Selecting from crystals of space group R3c by Young's modulus

Exercise: search 16 crystals of space group R3c for a Young's modulus of 107.64 GPa. The tolerance is 8.00 GPa. We calculate one candidate at a time with MACE-MPA-0 in MACE 0.3.16.

We already know the volume per atom for every candidate from earlier calculations. They are collected in the following table.

```
candidate  volume per atom (Å³)
DyGaO3                    11.69
MgPbO3                    12.50
AlGaO3                     9.31
RuBiO3                    12.78
VInO3                     11.74
LuYO3                     14.21
ScAlO3                    10.02
Ag3AsO3                   14.70
ZrMnO3                    13.06
MgRuO3                    10.63
GaInO3                    11.43
NaBiO3                    13.81
CdSnO3                    12.84
MgSiO3                     8.65
ScFeO3                    11.32
MgTiO3                    10.60
```

For crystals of space group R3c, earlier results link the volume per atom to the Young's modulus. A larger volume per atom mostly comes with a lower Young's modulus. The search follows this trend.

Step 1: calculate AlGaO3. The result is 296.68 GPa. The result exceeds the target. The next candidate should have a larger volume per atom. We take NaBiO3, whose volume per atom is 13.81 Å³, and obtain 111.71 GPa. The result agrees with the target 107.64 GPa within the tolerance. The search ends with this crystal after two runs.